The question is at which biaxial strain in the (001) plane the density of NiPdGe2 (P2_1/m) reaches 8.82 g/cm³, within 0.01 g/cm³. Calculations with PBEsol in VASP 6.6.1 are used to answer it. The accessible settings are limited to 0, +1, +2 and +3 %, and the answer is therefore confined to these values.

A first calculation was made at +2 %. It gave 8.75 g/cm³. It is known that stretching a crystal usually lowers its density. As the present value is too low, the search moved to 0 %, which gave 8.88 g/cm³. According to a linear estimate based on the last two runs, the target lies at about +0.9 %. The nearest possible setting is +1 %, and it gave 8.81 g/cm³. The result at +1 %, 8.81 g/cm³, falls within the tolerance. The target of 8.82 g/cm³ was thus met after three runs.

The following table lists the runs in the order of their execution.

| strain (%) | density (g/cm³) |
|---|---|
| 2 | 8.75 |
| 0 | 8.88 |
| 1 | 8.81 |